## Searching crystals that contain sulfur for a wanted minimum direct gap

Which of these 10 crystals that contain sulfur has a minimum direct gap of 2.267 eV, within 0.070 eV? We calculate the minimum direct gap for one candidate at a time, using HISS in the unnamed plane-wave code. Before these calculations, the crystal structures had been relaxed with a different method, r2SCAN+D3(BJ). We already have the mean atomic mass for all candidates, as listed here:

| candidate | structure | mean atomic mass (u) |
|---|---|---|
| TeH2C6S2I2 | P-1 | 40 |
| SiS | Cmc2_1 | 30 |
| Nb2Sn3S10 | C2/m | 58 |
| H2C7S6 | P-1 | 19 |
| Cu2Bi2SeSO2 | P4mm | 86 |
| Pt2Sn3S10 | C2/m | 71 |
| Sb4Te4SeS | P2/m | 111 |
| Bi4Te4SeS | P2/m | 146 |
| H5C9SClO | P-1 | 12 |
| SeC2S2N2 | Pnma | 28 |

Here is a helpful pattern from earlier results: among crystals that contain sulfur, the minimum direct gap mostly falls as the mean atomic mass rises. So we let the mean atomic mass guide our choice.

We begin with Bi4Te4SeS, and the result is 0.887 eV. To bring the value up, we go to a crystal with a lower mean atomic mass: Cu2Bi2SeSO2, at 86 u. This gives 1.841 eV. Following a straight line through the two latest results, we want a mean atomic mass near 59 u. Nb2Sn3S10, with 58 u, is the closest one left. It gives 0.669 eV. The result for Nb2Sn3S10 moved away from the target, against the rule of thumb. So the mean atomic mass does not decide everything here, and we carry on with the search. We are below the target, which points to a lower mean atomic mass. The next candidate is H5C9SClO, with a mean atomic mass of 12 u, and it gives 2.273 eV. So this is the crystal we were looking for, and the search stops here after four runs.